This section seeks the pressure at which Cs2CaSnBr6 (P4/mmm) attains a band gap of 1.244 eV, to within 0.020 eV, using optB88-vdW as implemented in VASP. The calculations start from crystal structures that had already been relaxed with PBE. Calculations are available only at 0, 0.5, 1 and 2 GPa, so the answer can be given only in terms of these settings.

The first run, at 0 GPa, gives 1.406 eV. The opening run used a setting at the limit of the range, and its value turned out to be too high. This left only one side of the range open, so the search moved on to 0.5 GPa, where the value was 1.323 eV. From a straight line through the last two results, the target should be reached at about 0.98 GPa, and the run at the nearest available setting, 1 GPa, yields 1.244 eV. This falls within the tolerance around the target of 1.244 eV, so the search closes after three runs.